Finding the pressure that gives AlB3N4 (Imm2) a chosen density

The density of AlB3N4 (Imm2) depends on the pressure. We look for the pressure that gives 2.62 g/cm³, within 0.02 g/cm³. For this we run PET-MAD-S 1.6+D3(BJ) calculations in UPET. The calculations can be done only at 0, 1.5, 3 and 6 GPa.

At 0 GPa, the first run gives 2.21 g/cm³. The last result was too low. The next step follows from the fact that pressure raises the density. We therefore try 3 GPa. The run gives 2.47 g/cm³.

By a straight line through the last two points, the target lies at about 4.7 GPa. We run at 6 GPa, the nearest setting. This gives 2.62 g/cm³. The result agrees with 2.62 g/cm³ within the tolerance. The search ends after three runs.

The table below lists all runs described above, in the order in which they were made.

\begin{tabular}{lr}
\hline
pressure (GPa) & density (g/cm³) \\
\hline
0 & 2.21 \\
3 & 2.47 \\
6 & 2.62 \\
\hline
\end{tabular}